Runs with PBE in Quantum ESPRESSO 7.5 are made on 8 films with (110) faces, one candidate at a time, to find one with an electron affinity of 1.360 eV to within 0.100 eV. From earlier work, the band gap of each candidate is as follows.

| candidate | crystal structure | film | band gap (eV) |
|---|---|---|---|
| NaAgO(110) | half-Heusler | 4.0 Å | 0.72 |
| ZrSiO4(110) | I4_1/amd | 4.7 Å | 3.89 |
| TaAlO4(110) | I4_1md | 4.6 Å | 3.92 |
| AgPS3(110) | C2/m | 11.3 Å | 1.48 |
| CdSe(110) | zinc blende | 6.6 Å | 1.43 |
| SrCa2F6(110) | Immm | 13.0 Å | 6.48 |
| CsCl(110) | rock salt | 12.5 Å | 4.12 |
| Mg3Zn2O5(110) | I4/mmm | 4.3 Å | 2.09 |

Earlier results for films with (110) faces show that those with a larger band gap mostly have a smaller electron affinity, which guides the choice here.

1. The first candidate is AgPS3(110), and its electron affinity comes out as 4.283 eV.
2. That is too high, so a crystal with a larger band gap is next: SrCa2F6(110), whose band gap is 6.48 eV. It gives 1.383 eV.

This is the crystal we were looking for, so the search stops here.